The task is to find, among 8 films with (110) faces that contain oxygen, a crystal with a work function of 4.97 eV give or take 0.08 eV. We work through the candidates one by one, using PBEsol in GPAW 26.7.0. For each candidate, the mean nearest-neighbour distance is already known from earlier calculations. The values are collected in the following table.

```
candidate       crystal structure                    film  mean nearest-neighbour distance (Å)
TiRuO4(110)                I4_1md                   9.3 Å                                1.858
Mg3Ni2O5(110)                   –  7 Å, Ni at the surface                                2.020
ZnO(110)                rock salt                   4.5 Å                                2.080
TaO2(110)                I4_1/amd                   5.7 Å                                1.912
IrO2(110)                    Pa-3                   6.9 Å                                1.929
Mg2ZnFeO4(110)                  –  8 Å, Fe at the surface                                2.112
CdO(110)                rock salt                   9.9 Å                                2.271
Mg2ZnHgO4(110)                  –  8 Å, Hg at the surface                                2.088
```

Earlier results show that, for films with (110) faces that contain oxygen, the work function is mostly smaller where the mean nearest-neighbour distance is larger. This is the rule we use to pick candidates.

We begin with IrO2(110), which gives 5.28 eV. Too high. The next candidate should have a larger mean nearest-neighbour distance, so we pick Mg3Ni2O5(110), with 2.020 Å, and get 5.59 eV. With Mg3Ni2O5(110) we ended up further from the target, contrary to the rule of thumb. Clearly mean nearest-neighbour distance does not decide everything, and we continue. We are too high, which points to a crystal with a larger mean nearest-neighbour distance. With 2.088 Å, Mg2ZnHgO4(110) fits, and it gives 3.49 eV. Joining the last two results with a straight line points to a mean nearest-neighbour distance of about 2.040 Å. Among the remaining crystals, ZnO(110) is closest with 2.080 Å. It yields 4.99 eV. With that, this crystal meets the target of 4.97 eV, and no further candidates need checking.